Which of the crystals of two elements has the wanted minimum direct gap

The search covers 10 crystals of two elements, looking for a minimum direct gap of 2.103 eV give or take 0.200 eV. Each candidate is calculated in turn, with PBEsol in GPAW 26.7.0. The structures had been relaxed beforehand with LDA. Known in advance for every candidate is its mean atomic mass, given here.

```json
[
  {"candidate": "SiO2 (P4_12_12)", "mean atomic mass (u)": 20},
  {"candidate": "GaSb (zinc blende)", "mean atomic mass (u)": 96},
  {"candidate": "SiGe3 (C2/m)", "mean atomic mass (u)": 61},
  {"candidate": "PtAs2 (C2/c)", "mean atomic mass (u)": 115},
  {"candidate": "GeO2 (rutile)", "mean atomic mass (u)": 35},
  {"candidate": "GeO2 (P3_221)", "mean atomic mass (u)": 35},
  {"candidate": "SnO2 (P6_222)", "mean atomic mass (u)": 50},
  {"candidate": "HfO2 (fluorite)", "mean atomic mass (u)": 70},
  {"candidate": "SiO2 (rutile)", "mean atomic mass (u)": 20},
  {"candidate": "SnO2 (fluorite)", "mean atomic mass (u)": 50}
]
```

Among crystals of two elements, a higher mean atomic mass has mostly gone with a smaller minimum direct gap in earlier results. The search uses this as a guide, within crystals of two elements. GeO2 (P3_221) is calculated first and gives 3.582 eV. Too high. The next candidate should have a higher mean atomic mass, so SiGe3 (61 u) is tried. It gives 0.416 eV. That is too low, so next comes a crystal with a lower mean atomic mass: SnO2 (P6_222), at 50 u. It gives 2.158 eV. This crystal is the one sought. The search is complete after three runs.